Search among crystals that contain gallium for a given electronic permittivity

Goal: find one of 12 crystals that contain gallium with an electronic permittivity of 5.597, within 0.100. Candidates are calculated one by one with r2SCAN in the unnamed plane-wave code. Earlier calculations give the band gap of every candidate. The values are listed below.

| candidate | structure | band gap (eV) |
|---|---|---|
| Al7GaP8 | Pm | 2.1 |
| AlGa4InN6 | Cm | 2.1 |
| Ga2TeSe2 | I4_1md | 2.1 |
| Al3GaHg2Se4 | Cm | 1.7 |
| GaInTeS2 | Cc | 2.1 |
| Sc2GaInO6 | R3 | 4.0 |
| Cs2LiGaF6 | P-3m1 | 7.5 |
| AlGa2N3 | Imm2 | 3.0 |
| GaCd2AgSeS3 | Cm | 1.3 |
| Mg2GaAgSe4 | I-42m | 2.0 |
| YGaN2 | R-3m | 1.9 |
| Sr2NbGaO6 | Fm-3m | 3.8 |

The search relies on a rule for crystals that contain gallium. From earlier results, those with a larger band gap mostly show a lower electronic permittivity.

We start with AlGa4InN6. It gives 5.469.

This falls short. The next candidate, YGaN2, has a smaller band gap of 1.9 eV. Its result is 8.072.

Above the target, so we move to a larger band gap. Mg2GaAgSe4 has 2.0 eV and gives 5.526.

This is the one that was looked for. The search stops after three runs.